# Target ionisation energy among films with (110) faces

A crystal with an ionisation energy of 3.7 eV, within 0.1 eV, is sought among 10 films with (110) faces. One candidate at a time is calculated with HSE06 in VASP. The geometries used here come from an earlier relaxation with PBEsol. For each candidate, the band gap has been calculated before. These values are summarised in the table that follows.

```
candidate	crystal structure	film	band gap (eV)
BeTe(110)	zinc blende	11.9 Å	2.38
YScN2(110)	P4/mmm	9.4 Å	1.06
ZnS(110)	zinc blende	7.6 Å	3.72
PbSnS2(110)	P4/mmm	11.8 Å	1.54
Cs2Ga2Br3Cl3(110)	Fmm2	11.3 Å	1.64
GaAgSe2(110)	I-42d	8.4 Å	2.38
YbH2(110)	Pnma	8.9 Å	3.94
CsCl(110)	rock salt	14.6 Å	5.43
NaI(110)	rock salt	11.3 Å	4.18
HgS(110)	zinc blende	10.4 Å	1.37
```

Earlier results are available for films with (110) faces. They show that the ionisation energy mostly rises with the band gap, so a larger band gap points to a higher ionisation energy. This guides the selection.

1. For CsCl(110), the first candidate, the ionisation energy is 6.5 eV.
2. Too high a result calls for a smaller band gap. The candidate YScN2(110), at 1.06 eV, gives 3.7 eV.

YScN2(110) meets the target with 3.7 eV after two runs.